Which of 8 crystals of space group P-3m1 that contain nitrogen has a density of states near the Fermi level of 0.46 states/eV per atom, within 0.01 states/eV per atom? The density of states near the Fermi level is computed one candidate at a time with LAK in VASP. Previous calculations provide the volume per atom for each candidate, listed below.

\begin{tabular}{lr}
\hline
candidate & volume per atom (Å³) \\
\hline
TiMo3N4 & 10.2 \\
Nb2CN & 11.2 \\
Zr2RuN3 & 11.6 \\
TaMoN2 & 10.7 \\
VMo3N4 & 10.0 \\
Zr2HfN3 & 12.2 \\
CrWMo2N4 & 9.8 \\
TaMo3N4 & 10.5 \\
\hline
\end{tabular}

Going by past results for crystals of space group P-3m1 that contain nitrogen, those with a larger volume per atom mostly show a lower density of states near the Fermi level, and the candidate is chosen accordingly.

Starting with TaMoN2: 0.42 states/eV per atom. Fell short. Next, VMo3N4, whose volume per atom is smaller at 10.0 Å³, gives 0.42 states/eV per atom. As the value fell short of the target, CrWMo2N4, whose volume per atom is smaller at 9.8 Å³, was calculated next and gave 0.46 states/eV per atom. It matches 0.46 states/eV per atom, which ends the search after three runs.